Task: find, among 12 crystals of space group C2, a crystal whose minimum direct gap is 3.04 eV (tolerance 0.10 eV). Method: PBEsol, program: ABINIT 10.8.3, one candidate per run. From earlier calculations, the formation energy of every candidate is known. The values are:

| candidate | formation energy (eV/atom) |
|---|---|
| HfTiO4 | -3.350 |
| Si3Ge3N8 | -0.667 |
| LiCu4BiO4 | -0.823 |
| NaCuH2O2 | -0.968 |
| WGe3O8 | -1.550 |
| Sc4Te3Se3 | -1.309 |
| NaCuH2Se2 | -0.207 |
| B3BiO6 | -2.199 |
| NaCuH2S2 | -0.360 |
| Si2SnO6 | -2.333 |
| B3SbO6 | -2.193 |
| Li4YSbO6 | -2.262 |

Among crystals of space group C2, a higher formation energy has mostly gone with a smaller minimum direct gap in earlier results. The search uses this as a guide.

The search begins with NaCuH2S2, which gives 2.61 eV. Too low. Next is a crystal with a lower formation energy, namely Si3Ge3N8 (-0.667 eV/atom), which gives 3.04 eV. The tolerance is met, and the search ends with this crystal.